Adjusting strain along [001] under uniaxial stress to reach a target band gap in Ba2ZrTiO6 (Fm-3m)

This section finds the strain along [001] under uniaxial stress at which the band gap of Ba2ZrTiO6 (Fm-3m) comes to 2.280 eV, within 0.006 eV, using calculations with LDA in GPAW 26.7.0. Calculations are available only at 0, +1, +2 and +3 %.

The calculation at 0 %, the first in the series, gives 2.362 eV.

At the first setting, which lies at the edge of the range, the value was too high. The search continues on the only side left, with +2 %, and the result is 2.279 eV.

The result is within the tolerance, and with that the search is complete after two runs.